# Ionisation energy of ZrSe2 (single layer) as a function of share of Se replaced by S

Sought: the share of Se replaced by S that gives ZrSe2 (single layer) an ionisation energy of 6.4 eV ± 0.1 eV. Method: PBEsol. Program: GPAW. Calculations are available only at 0, 33.3, 66.7, 83.3 and 100 %.

Starting at 0 %, the value obtained is 5.5 eV.

The value from the first run, taken at the outermost setting, was too low. This left one side of the range open, and 33.3 % was tried next, with the result 5.8 eV.

A straight line through the last two results puts the target near 100 %. At 100 %, the nearest setting available, the value is 6.4 eV.

This satisfies the tolerance for the target value 6.4 eV, and the search ends after three runs.